Goal: the biaxial strain in the (0001) plane where SiO2 (P6_422)'s in-plane stress comes to -0.67 GPa, within 0.10 GPa. Calculations are done with Vashishta in LAMMPS 22 Jul 2025. Runs are possible only at -1.6, -0.8, +0.8 and +1.6 %.

The calculation at -1.6 % comes first. It gives -1.35 GPa.

The value so far is too low. We know that more stretching needs more tensile stress. So the next setting is -0.8 %. It gives -0.67 GPa.

The value lies within the tolerance, so we stop.